For AlBN2 (P-6m2), the pressure yielding a minimum direct gap of 1.91 eV to within 0.02 eV is sought. PBE+D3(BJ) calculations with GPAW 26.7.0 are used for this purpose. Only the settings 0, 1.5, 3 and 4.5 GPa were accessible to the calculations.

A value of 2.23 eV results from the initial calculation at 0 GPa.

The value from the first run at an extreme setting was found to be too high, which left settings on one side only. 1.5 GPa was taken next and gave 2.10 eV.

The target is estimated at roughly 3.7 GPa by a straight line through the last two points. The calculation is performed at the nearest available setting, 3 GPa, giving 2.00 eV.

From a straight line through the two most recent results, the target is expected at about 4.3 GPa. At 4.5 GPa, the nearest available setting, 1.91 eV is obtained.

This result is within the tolerance, so the search was concluded.